Finding the right ionisation energy among films that contain selenium

To find which of 14 films that contain selenium has an ionisation energy of 6.904 eV within 0.080 eV, we run HSE06 calculations in VASP, one candidate at a time. The structures used here come from a prior relaxation with PBE.

From earlier calculations, we have the following values of band gap for the candidates.

```
candidate            crystal structure                    film  band gap (eV)
Sc2Se3(010)                       Pnma                   3.8 Å          3.148
CdSe(10-10)                          –  8 Å, Se at the surface          2.192
CdPbTeSe(11-20)                    R3m                   4.4 Å          2.728
Hg2TeSe(11-20)                    P3m1                   6.9 Å          1.633
HgSe(110)                  zinc blende                   8.9 Å          1.266
CdHgTeSe(11-20)                    R3m                   6.8 Å          1.771
Mg5Se2S3(11-20)                    R3m                   4.1 Å          3.893
SnSe(001)                    rock salt                  12.1 Å          0.845
Zn3Se2S(110)                         –  12 Å, S at the surface          2.663
ZnHg2SeS2(11-20)                  P3m1                   4.2 Å          2.446
CaSe(110)                    rock salt                   8.4 Å          2.887
Zr3Ti3Se4O8(001)                     –  8 Å, Se at the surface          1.928
Mg2Sn2TeSeC2(11-20)                  –  8 Å, Se at the surface          0.293
GeSnTeSe(11-20)                    R3m                  19.1 Å          0.814
```

Among films that contain selenium, earlier results indicate that the band gap and the ionisation energy tend to rise together. This is used to guide the choice. Our first calculation, for GeSnTeSe(11-20), yields 4.895 eV. Too low, so a larger band gap is called for. The next choice is Sc2Se3(010), at 3.148 eV, and it yields 6.839 eV. That settles it: this is the crystal the search set out to find.